Our candidates are 11 sheets that contain hafnium. The goal is an ionisation energy of 6.3 eV, within 0.1 eV. Each calculation uses PBEsol in GPAW and covers one crystal. Before these calculations, the structures had been relaxed with PBE.

Here is the band gap of each candidate, as found in earlier calculations.

```
candidate,band gap (eV)
ZrHfSiGeTe8,0.71
ZrHf2SeS5,0.93
HfSeS,0.61
Zr2Hf2Se3S5,0.71
ZrHf3Te4Se4,0.00
Hf2SeS3,0.85
Hf4Se5S3,0.64
Zr2Hf2TeSe3S4,0.33
Hf2TiSeS5,0.39
HfSe2,0.50
HfO2,4.74
```

To choose, we use what earlier results show for sheets that contain hafnium. Those with a larger band gap mostly have a higher ionisation energy as well.

1. First candidate: HfSe2. Its ionisation energy is 5.6 eV.
2. That is too low. So next we pick a crystal with a larger band gap: ZrHf2SeS5, at 0.93 eV. It gives 6.1 eV.
3. We are below the target. So we look for a larger band gap. HfO2, at 4.74 eV, gives 8.1 eV.

So far the results point to a window. The wanted crystal should have its band gap between 0.93 eV and 4.74 eV. That follows from the data and from the rule we searched by. But no untried candidate sits in that window, so the search closes empty. Closest so far: ZrHf2SeS5, with 6.1 eV.